Among 13 crystals of space group Cm, I searched for one whose minimum direct gap is 1.2 eV to within 0.2 eV. Each candidate was calculated separately with r2SCAN in VASP. The table below gives the mean nearest-neighbour distance of each candidate, taken from earlier calculations.

| candidate | mean nearest-neighbour distance (Å) |
|---|---|
| Hf2TiGeO8 | 1.895 |
| Sc2SiGeO7 | 1.749 |
| Al2GaInN4 | 1.926 |
| MgTaVO6 | 1.816 |
| ZnPb3Se2S2 | 2.571 |
| Sc2Sn2Se5 | 2.716 |
| BeCd4Te3Se2 | 2.574 |
| Al2GaBAs4 | 2.280 |
| Hf2SnPb3O9 | 2.113 |
| HfCu2HgSeS3 | 2.370 |
| BaMgBr2F2 | 2.318 |
| Ge8Te5Se3 | 2.719 |
| Al5InN6 | 1.904 |

Earlier results for crystals of space group Cm link the two properties: a larger mean nearest-neighbour distance mostly means a smaller minimum direct gap. I pick the candidate accordingly.

I started with Hf2TiGeO8 and obtained 3.5 eV.

Since the value exceeds the target, I took BaMgBr2F2, whose mean nearest-neighbour distance is larger at 2.318 Å. The result was 4.7 eV.

For BaMgBr2F2 the value moved the wrong way, so the mean nearest-neighbour distance is only a rough guide. The search continued. To bring the value down, I picked Ge8Te5Se3, with a larger mean nearest-neighbour distance (2.719 Å), and got 0.5 eV.

A straight line through the last two results puts the target at a mean nearest-neighbour distance of about 2.652 Å. Of the remaining candidates, Sc2Sn2Se5 comes nearest (2.716 Å), and it gave 1.2 eV.

With this result inside the tolerance, I have found the crystal, after four runs.